The aim is to find the strain along [001] under uniaxial stress at which PtIrRuMo3 (Amm2) has a mean nearest-neighbour distance of 2.727 Å to within 0.001 Å, using PET-OMat-S in UPET 0.3.1. We can carry out calculations at -2.4, -1.2, 0, +1.2 and +2.4 %, and at no other settings.

Starting at 0 %, we obtain 2.736 Å. So far the result is too high, and stretching a crystal usually moves its atoms apart. That points to -2.4 %, which gives 2.717 Å. From the last two runs, a linear estimate gives roughly -1.1 %. The run at -1.2 %, the closest available, yields 2.727 Å. That meets the tolerance, and the search finishes after three runs.

The table below summarises each run in turn, in the order carried out.

```
strain (%)  mean nearest-neighbour distance (Å)
0                                         2.736
-2.4                                      2.717
-1.2                                      2.727
```